### Finding the biaxial strain in the (001) plane that gives SiGeSn2O8 (Pm) a chosen volume per atom

Which biaxial strain in the (001) plane gives SiGeSn2O8 (Pm) a volume per atom of 10.35 Å³ within 0.03 Å³? Runs with SevenNet-l3i5 in SevenNet 0.13.0 answer this. Calculations can be run at -3, -1.5, 0, +1.5 and +3 % and at no other settings.

At +3 %: 10.92 Å³. The value so far is too high. Since stretching a crystal usually gives it more volume, the next setting is 0 %, which gives 10.65 Å³. The last two runs, joined by a straight line, put the target near -3.3 %. At -3 %, the closest setting available: 10.36 Å³. The search is complete after three runs, as this result lies within tolerance.